Screening crystals that contain selenium by mean nearest-neighbour distance

To find a crystal with a mean nearest-neighbour distance of 2.579 Å (within 0.020 Å) among 13 crystals that contain selenium, I ran PET-OMat-S calculations in UPET 0.3.1, one candidate after another.

Here are the candidates with their mean atomic mass, which we already know:

| candidate | mean atomic mass (u) |
|---|---|
| Zn2SeS (P3m1) | 60 |
| Mg2ZnSe2S (Cmc2_1) | 51 |
| Zn4TeSe2S (I-4) | 72 |
| CdPb2SeS2 (P3m1) | 112 |
| ZnHg2SeS2 (Imm2) | 102 |
| ZnSnSeS (P4/mmm) | 74 |
| BaAu2Se2 (I4/mmm) | 138 |
| Sn4Se7S (R3m) | 88 |
| Mg4CdSe4S (Imm2) | 56 |
| LiAgSe (half-Heusler) | 65 |
| GaCd2AgSe4 (I-42m) | 90 |
| Sr2FeSeO6 (Fm-3m) | 41 |
| FeCuSe2 (P3m1) | 69 |

Among crystals that contain selenium, a higher mean atomic mass usually goes with a larger mean nearest-neighbour distance, at least in earlier results. That steered which candidates I picked.

1. The first candidate was Mg2ZnSe2S, with a mean nearest-neighbour distance of 2.443 Å.
2. Too low, so I moved to a crystal with a higher mean atomic mass, namely LiAgSe (65 u), which gave 2.716 Å.
3. That is too high, so the next candidate had a lower mean atomic mass: Mg4CdSe4S, at 56 u. It gave 2.572 Å.

So this is the crystal in question, and the search ended after three runs.